Here the pressure is varied until the minimum optical phonon frequency of LuCrO3 (Pnma) comes to 80.5 cm⁻¹, allowing 0.5 cm⁻¹ either way. Each run is a PBEsol calculation in the unnamed code. Runs can be set up at 0, 3, 6 and 9 GPa, but not at any setting other than these.

Starting at 0 GPa, the calculation gives 71.5 cm⁻¹. The first run used a setting at one end of the range, and its value came out too low. That leaves only the settings on one side, so the next run uses 6 GPa. It gives 77.7 cm⁻¹. The linear estimate from the last two runs is about 8.7 GPa. The nearest setting I can use is 9 GPa, and it gives 80.7 cm⁻¹. That falls within the tolerance around the target, which ends the search.